Choosing the pressure to tune the density of RbKAu2 (Heusler)

Question: which pressure gives RbKAu2 (Heusler) a density of 7.314 g/cm³, to within 0.060 g/cm³? Runs with VASP at the PBEsol level settle it. Runs are available only at 0, 1, 2, 3 and 4 GPa.

Starting at 3 GPa, we obtain 7.892 g/cm³. Because pressure raises the density, a result that is too high points to 2 GPa. That run gives 7.629 g/cm³. From a straight line through the last two runs, the estimate is 0.8 GPa. The run at 1 GPa, nearest to it, gives 7.329 g/cm³. The target, 7.314 g/cm³, is met within tolerance, and the search ends.